This search looked for the pressure at which AlIn3As3P (Pm) had a band gap of 0.428 eV, within 0.020 eV. All runs used PBE in VASP. Runs were limited to 0, 1.5, 3, 4.5 and 6 GPa, and the answer was sought among these settings only.

The first run, at 0 GPa, gave 0.162 eV. The opening run sat at one end of the range of settings, and its result was too low. That left settings on one side only, and the run at 1.5 GPa that followed gave 0.300 eV. The last two runs, joined by a straight line, pointed to about 2.9 GPa. The next run was therefore made at 3 GPa, the nearest available setting, and gave 0.425 eV. This met the requirement, and no further runs were made.